## Mean nearest-neighbour distance of KLaSn2O6 (P4/mmm) as a function of strain along [100] under uniaxial stress

The aim is to find the strain along [100] under uniaxial stress at which KLaSn2O6 (P4/mmm) has a mean nearest-neighbour distance of 2.1841 Å, within 0.0008 Å. The mean nearest-neighbour distance is calculated with SCAN in VASP. The available settings are limited to -2.4, -1.2, 0, +1.2 and +2.4 %.

The search begins at 0 %, with a result of 2.1811 Å. It is known that stretching a crystal usually moves its atoms apart. With the value so far too low, the search moves to +2.4 %, which yields 2.1864 Å. From a linear estimate through the last two points, the target lies at about +1.4 %. The run at the nearest available setting, +1.2 %, gives 2.1837 Å. The result lies within the tolerance, so the search stops here.